We look for the isotropic strain at which the pressure of ZnS (wurtzite) equals 3.27 GPa, allowing a tolerance of 0.50 GPa. The answer comes from calculations with PBE in the unnamed code. The data set covers the settings -2.37, -1.36, +1.38 and +2.93 % and no others.

A first calculation at +1.38 % yields -2.60 GPa.

The value so far is too low. Since compressing the lattice raises the pressure, the next setting to try is -1.36 %, which gives 3.11 GPa.

This is close enough to 3.27 GPa to stop, after two runs in total.